At which strain along [001] under uniaxial stress does the uniaxial stress of SrO (rock salt) come to -1.247 GPa, within 0.200 GPa? This is answered with CHGNet 0.3.0 in the chgnet package. Runs are available only at -2, -1, +1 and +2 %.

A first run is made at +1 %. The result is 0.895 GPa.

The result so far is too high. Since more stretching needs more tensile stress, the next setting is -1 %. It gives -1.310 GPa.

This meets the target of -1.247 GPa within the tolerance. The search is complete.

Interpolation between the runs puts the exact value of -1.247 GPa at about -0.94 %.